The question was at which strain along [11-20] under uniaxial stress the transverse strain of SiS2 (CdI2 type) reaches -0.094 %, within 0.020 %. We answered it with r2SCAN+D3(BJ) calculations in the unnamed code. Calculations could be set up at -1, -0.5, +0.5 and +1 % and at no other settings.

The search began at -0.5 %. The result was 0.090 %. Because a crystal that is stretched in one direction usually shrinks across it and the last result was too high, the next setting followed directly: +1 %. Its run gave -0.180 %. Drawing a straight line through the last two results put the target near +0.52 %. The closest setting we could use was +0.5 %. It gave -0.088 %. With that, the target was met and the search was closed.